Matching a target shear modulus among crystals of space group Fm-3m

The aim is to find, among 11 crystals of space group Fm-3m, one with a shear modulus of 20.11 GPa, to within 4.00 GPa. Candidates are calculated one after another with PBEsol, using VASP 6.6.1. The volume per atom of each candidate is known from earlier calculations:

```
candidate  volume per atom (Å³)
NbW3                       16.1
Cs2SnCl6                   30.8
Cs2NaInF6                  17.5
Rb2KAlF6                   16.2
Cs2SnBr6                   35.1
Cs2PtI6                    39.9
NbAlPb2O6                  12.0
LaMg3                      25.6
Cs2SnF6                    21.0
TiPd7                      14.5
TaAlPb2O6                  12.0
```

For crystals of space group Fm-3m, earlier results suggest that volume per atom and shear modulus move in opposite directions: a larger volume per atom usually means a lower shear modulus. This is how the candidates are chosen.

The search begins with Cs2SnF6, whose shear modulus is 5.75 GPa.

Since the value lies below the target, we take Cs2NaInF6, whose volume per atom is smaller at 17.5 Å³. Its result is 20.87 GPa.

The result is within the tolerance. This is the crystal we were searching for.